For TaAgRu2 (Heusler), which pressure brings the volume per atom to 15.61 Å³, within 0.07 Å³? We calculate it with PBE, using SIESTA. The available runs are at 0, 5, 10, 15 and 20 GPa only.

We start at 0 GPa and get 15.73 Å³. We are too high at the moment. We know that pressure lowers the volume per atom. That points to 10 GPa, which gives 15.10 Å³.

With the target between 0 GPa and 10 GPa, we pick 5 GPa in the middle range and get 15.40 Å³. Between 0 GPa and 5 GPa, which are neighbours, the result passes through 15.61 Å³. Still, neither run is within the tolerance. We report 0 GPa as the closest, at 15.73 Å³. A straight line between the two points gives about 1.8 GPa for the target.